Locating a wanted longitudinal speed of sound among crystals of space group Fm-3m that contain oxygen

Among 14 crystals of space group Fm-3m that contain oxygen, which one has a longitudinal speed of sound of 9.04 km/s to within 0.10 km/s? I find out by calculating candidates one by one with PBEsol, in VASP.

From earlier calculations, the candidates have the volumes per atom shown here.

<table>
<tr><th>candidate</th><th>volume per atom (Å³)</th></tr>
<tr><td>Sr2TiSnO6</td><td>12.61</td></tr>
<tr><td>Sr6HfO8</td><td>17.06</td></tr>
<tr><td>Ba2CdWO6</td><td>14.47</td></tr>
<tr><td>NaCeTi2O6</td><td>11.37</td></tr>
<tr><td>KLiTa2O6</td><td>12.44</td></tr>
<tr><td>SrTi2PbO6</td><td>11.95</td></tr>
<tr><td>BaSrNb2O6</td><td>13.24</td></tr>
<tr><td>Ba2FeWO6</td><td>13.04</td></tr>
<tr><td>Ba2CaTeO6</td><td>14.80</td></tr>
<tr><td>BaCaTi2O6</td><td>12.04</td></tr>
<tr><td>Sr6TiO8</td><td>16.56</td></tr>
<tr><td>NaScTi2O6</td><td>11.00</td></tr>
<tr><td>Sr6ZrO8</td><td>17.14</td></tr>
<tr><td>CsLaTa2O6</td><td>13.40</td></tr>
</table>

Earlier results for crystals of space group Fm-3m that contain oxygen show that those with a larger volume per atom mostly have a lower longitudinal speed of sound, and I use this to guide the choice.

1. Ba2CaTeO6 comes first and gives 5.89 km/s.
2. Since the result lies below the target, I choose a candidate with a smaller volume per atom. It is NaScTi2O6 (11.00 Å³), and the result is 9.09 km/s.

This crystal fits 9.04 km/s, and it ends the search after two runs.